**Finding the biaxial strain in the (010) plane that gives TaNbIn2O8 (P2) the volume per atom we want**

Suppose we want the volume per atom of TaNbIn2O8 (P2) to be 12.08 Å³, give or take 0.02 Å³. What biaxial strain in the (010) plane is needed? Calculations with r2SCAN, using the unnamed code, will tell us. You cannot pick any setting you like, though. A run can be carried out at -1.5, -0.75, 0, +0.75 and +1.5 % only.

Our first calculation is at +1.5 %. The result is 12.27 Å³.
So far the value is too high. Since stretching a crystal usually gives it more volume, the next setting to try is 0 %, which gives 12.09 Å³.
This is near enough to 12.08 Å³, so we stop after two runs.